# Searching among crystals that contain indium for a chosen mean nearest-neighbour distance

The task is to find, among 9 crystals that contain indium, one with a mean nearest-neighbour distance of 2.164 Å, give or take 0.020 Å. Candidates are calculated one by one with revTPSS in VASP 6.6.1.

The table below gives the mean atomic mass, already known, for each of the candidates.

| candidate | mean atomic mass (u) |
|---|---|
| GaIn2Bi2P (I-4m2) | 124.7 |
| GaInP2 (P3m1) | 61.6 |
| AlInP2 (P-4m2) | 50.9 |
| YSc3In4N8 (P3m1) | 49.7 |
| GaInAs2 (P3m1) | 83.6 |
| GaInN2 (P3m1) | 53.1 |
| GaInTl2Se4 (I-42m) | 113.6 |
| GaInP2 (P-4m2) | 61.6 |
| GaInSb2 (P3m1) | 107.0 |

Earlier results for crystals that contain indium show that those with a higher mean atomic mass mostly have a larger mean nearest-neighbour distance as well, which helps to guide the choice.

For AlInP2, the first crystal calculated, the mean nearest-neighbour distance is 2.427 Å. That is too high, so the next candidate should have a lower mean atomic mass: YSc3In4N8, with 49.7 u. It gives 2.150 Å. With that result, the search has found its crystal, after two runs.